### Finding the thickness of a film with (110) faces that gives WSiGe (I4mm) a chosen surface energy

At which thickness of a film with (110) faces does the surface energy of WSiGe (I4mm) come to 1.86 J/m²? The tolerance is 0.01 J/m². To answer this, I ran PBE calculations in GPAW. Results can be computed for 4.6, 7, 9.3 and 11.6 Å, but not for any other setting.

The first run, at 7 Å, gives 1.91 J/m². The result is above the target. With only one run, the direction is not yet known. A second run at 9.3 Å gives 1.93 J/m². The value moved away from the target. I therefore switched to the other side, to 4.6 Å. The result is 1.87 J/m². This is within the tolerance. The search is complete.